This run series determines the biaxial strain in the (0001) plane at which the volume per atom of ScGa2InO6 (R3) reaches 10.631 Å³, within 0.020 Å³. Each run is a PET-MAD-S 1.6 calculation in UPET. Calculations are restricted to the settings -1.5, -0.75, 0, +0.75 and +1.5 %.

The search starts at 0 %. The result is 10.806 Å³. The value so far is too high. Since stretching a crystal usually gives it more volume, the next setting is taken from the side this points to. That setting is −0.75 %. It gives 10.711 Å³. The linear estimate through the two latest points is −1.38 %. Rounded to an available setting, this is −1.5 %. The calculation there gives 10.620 Å³. The target of 10.631 Å³ is reached within the tolerance. The search stops after three runs.

The table below lists all runs described above, in the order in which they were made.

```
strain (%)  volume per atom (Å³)
0                         10.806
−0.75                     10.711
−1.5                      10.620
```